Task: find the share of Bi replaced by Sb at which the volume per atom of Bi (R-3m) reaches 30.17 Å³, within 0.10 Å³. Each trial is an LDA calculation in CP2K. The settings that can be run are 0, 12.5, 50, 87.5 and 100 %, and nothing in between.

We start at 100 % and obtain 29.82 Å³. Since the starting setting was an extreme one and its result came out too low, the search can only move in one direction. Trying 50 % gives 32.05 Å³. From a linear estimate based on the last two runs, the target lies near 92 %. The closest setting we can use is 87.5 %, giving 30.46 Å³. In the end, neither 87.5 % nor 100 % gives a result within the tolerance, although 30.17 Å³ lies between their results and the two settings are neighbours. The closer one is 87.5 %, at 30.46 Å³. A straight line through both results hits the target near 93 %.